At what pressure does the lattice parameter c of PtSn (NiAs type) reach 5.3592 Å, to within 0.0020 Å? We answer this with LDA calculations in Quantum ESPRESSO. Since calculations could be done at 0, 2, 4 and 6 GPa only, the question must be answered among these values.

We begin at 0 GPa and obtain 5.4034 Å.

With the value too high, the relevant fact is that pressure usually shortens the lattice parameters. Accordingly the next run uses 4 GPa, giving 5.3732 Å.

A straight line through the last two runs reaches the target at about 5.9 GPa. The nearest available setting is 6 GPa, which gives 5.3594 Å.

The result is therefore acceptable and no further runs are needed.